The question: at which pressure does the change in volume per atom of CaHfAl2O6 (Imm2) reach −4.691 %, within 0.200 %? We answer it with PET-OMat-S calculations in UPET 0.3.1. Only 3, 6, 9 and 12 GPa can be used as settings.

First run: 12 GPa. Result: −5.969 %. As the first run was made at an end of the range and fell short, there is just one direction left to explore. Trying 6 GPa gives −3.237 %. The last two runs define a straight line. It meets the target at roughly 9.2 GPa. At 9 GPa, the nearest setting, we get −4.653 %. That is close enough to −4.691 %. We stop here.